## Steering GaInSb2 (R3m) towards a target minimum direct gap through the biaxial strain in the (0001) plane

We set out to find which biaxial strain in the (0001) plane gives GaInSb2 (R3m) a minimum direct gap of 0.692 eV, within 0.010 eV, by calculating with PBE0 in VASP. Each structure had first been relaxed with PBE, a separate method from that used for the calculations themselves. Only certain settings are open to the calculations here, namely -2.4, -1.6, -0.8 and 0 %.

We begin at 0 %, which yields 0.280 eV. The search began at an extreme setting, and the result came out too low. That leaves settings on one side only. Trying −1.6 % next gives 0.651 eV. We are heading the right way but have not gone far enough, so −2.4 % comes next. It gives 0.688 eV. That is within the tolerance, so the search stops here.